## Finding the pressure that gives Li4Cd2GeSnS8 (Pm) a set minimum direct gap

Unnamed-code calculations with r2SCAN guide the search. The target is a minimum direct gap of 2.72 eV for Li4Cd2GeSnS8 (Pm), within 0.01 eV. We vary the pressure. Our data set gives results at 0, 0.5, 1 and 2 GPa only.

The first run, at 1 GPa, gives 2.67 eV.

The result lies too low. A single run cannot show the trend. We test 0.5 GPa and get 2.64 eV.

Fit a straight line to the last two points. It predicts the target at about 1.83 GPa. At 2 GPa, the nearest setting, we obtain 2.72 eV.

This is close enough. We end the search here.